**The pressure at which PaRbF6 (Cmme) reaches a target minimum direct gap**

We look for the pressure at which the minimum direct gap of PaRbF6 (Cmme) reaches 3.880 eV within 0.008 eV, and answer this with rVV10 calculations in the unnamed plane-wave code. Only the settings 0, 2.5, 5 and 7.5 GPa are open to calculation.

The first run, at 5 GPa, gives 3.808 eV. To find the direction from a value that is too low, we add a run at 7.5 GPa, which yields 3.754 eV.

From a linear estimate through the last two runs, the target lies at about 1.7 GPa. The closest setting we can use is 2.5 GPa, which gives 3.882 eV. With this value inside the tolerance, no further run is needed.